We want to find the biaxial strain in the (001) plane at which W3MoO12 (P4mm) has a mean nearest-neighbour distance of 1.8708 Å, within 0.0040 Å. The runs are done with PET-OMat-S in UPET 0.3.1. Keep in mind that calculations are available only at -2, -1, 0, +1 and +2 %, so the answer has to be one of these settings.

The first run, at -1 %, gives 1.8527 Å.
So far the result is too low. Recall that stretching a crystal usually moves its atoms apart. Following that, we try +1 % next and obtain 1.8933 Å.
Drawing a straight line through the last two results, we expect the target at about -0.1 %. The nearest setting we can use is 0 %, and it gives 1.8704 Å.
This meets the target of 1.8708 Å within the tolerance, so no further runs are needed.